# Finding the share of F replaced by H that gives CaF2 (fluorite) the wanted mean nearest-neighbour distance

The task here is to find the share of F replaced by H at which CaF2 (fluorite) has a mean nearest-neighbour distance of 2.332 Å, allowing 0.002 Å either way. The calculations use PBEsol+D3 in SIESTA. For this question, I am limited to 0, 37.5, 50, 87.5 and 100 %.

My first run is at 50 %. The result is 2.327 Å. Since the result lies below the target and one run says nothing about the direction, I add a run at 87.5 %, which gives 2.311 Å. A linear estimate based on the last two runs gives about 38 %. Since 37.5 % is the nearest setting available, I run it and find 2.332 Å. This is within the tolerance, so the search ends here.